## Tuning MoP (WC type) to a target volume per atom by way of the pressure

This search looks for the pressure that brings the volume per atom of MoP (WC type) to 14.30 Å³, within 0.02 Å³, using vdW-DF-C09 in SIESTA 5.4.2. We can run at 0, 2, 4 and 6 GPa, nothing in between.

First run at 6 GPa gives 14.00 Å³. Pressure lowers the volume per atom. With the current value too low, that points to 2 GPa, which gives 14.23 Å³. A linear estimate from the last two runs points to about 0.8 GPa. The closest available setting, 0 GPa, gives 14.35 Å³. No available setting gives 14.30 Å³ within the tolerance. Between the neighbours 0 GPa and 2 GPa it would be reached at about 0.8 GPa, judging by a straight line through their results. Closest run: 0 GPa, 14.35 Å³.

Table of these runs, chronological:

```
pressure (GPa)  volume per atom (Å³)
6                              14.00
2                              14.23
0                              14.35
```